Adjusting biaxial strain in the (001) plane to reach a given band gap in CsPbBr3 (Pnma)

Goal: a band gap of 2.91 eV for CsPbBr3 (Pnma), within 0.01 eV, set by biaxial strain in the (001) plane. All runs are PBE calculations in ABINIT. Structural relaxation was done separately, with PBEsol, before these runs. The available settings are limited to -2.4, -1.2, 0, +1.2 and +2.4 %. No other values can be run.

The first run, at +2.4 %, gives 2.75 eV. The opening run at the end of the available range fell short of the target. With one side excluded, +1.2 % is tried next. It gives 2.80 eV. From a straight line through the last two points, the target lies near −1.4 %. At −1.2 %, the nearest setting, the result is 2.91 eV. That meets the target within the tolerance. The search stops here after three runs.